Among 10 crystals of space group C222, a crystal with a formation energy of -0.583 eV/atom is sought, with a tolerance of 0.030 eV/atom. Each candidate is calculated in turn, using PET-OMAD-S in UPET 0.3.1. Each candidate's mean atomic mass is already available. The values are given below.

```
candidate     mean atomic mass (u)
Ga3Ge2BiSe8                   85.4
YSc4Ga2InN8                   39.7
Ga4Cu2AsPSe4                  69.0
AlIn4BAs6                     78.9
PdPtSn8                      125.1
ZrTa2MoSi8                    64.5
Zn5TeSeS3                     63.0
HfTi2SnS8                     54.1
TiTa2NbSi8                    60.6
Ta2NbGe6                      99.0
```

For crystals of space group C222, earlier results link mean atomic mass and formation energy. Those with a higher mean atomic mass mostly have a higher formation energy. This relation guides the choice. Beginning with YSc4Ga2InN8, the calculated formation energy is -1.208 eV/atom. Since the result is too low, Ga3Ge2BiSe8 is chosen next for its higher mean atomic mass of 85.4 u. It yields -0.249 eV/atom. A straight line through the last two results puts the target at a mean atomic mass of about 69.5 u. Of the crystals left, Ga4Cu2AsPSe4 comes nearest (69.0 u) and gives -0.420 eV/atom. Line through the last two results: mean atomic mass ≈ 53.4 u. Nearest candidate left is HfTi2SnS8 at 54.1 u. It gives -0.996 eV/atom. A straight line through the last two points indicates a mean atomic mass of about 64.8 u, and ZrTa2MoSi8, whose mean atomic mass of 64.5 u is the nearest among the rest, returns -0.574 eV/atom. This value is within the tolerance. The search thus ends after five runs with this crystal.